The goal is to find the share of Mo replaced by W that gives MoN (P6_3/mmc) a density of 15.9 g/cm³, within 0.3 g/cm³. Calculations with PET-OMat-S in UPET 0.3.1 are used for this. The calculations can only be done at 0, 12.5, 62.5, 87.5 and 100 %.

The first calculation is at 62.5 %. The result is 13.4 g/cm³. This value is too low. One run does not show which way to go. So a second run is made at 0 %. It gives 9.0 g/cm³. I drew a straight line through the last two results. It meets the target at about 98 %. The nearest setting is 100 %, which gives 15.9 g/cm³. The result matches 15.9 g/cm³ within the tolerance. So the search stops after three runs.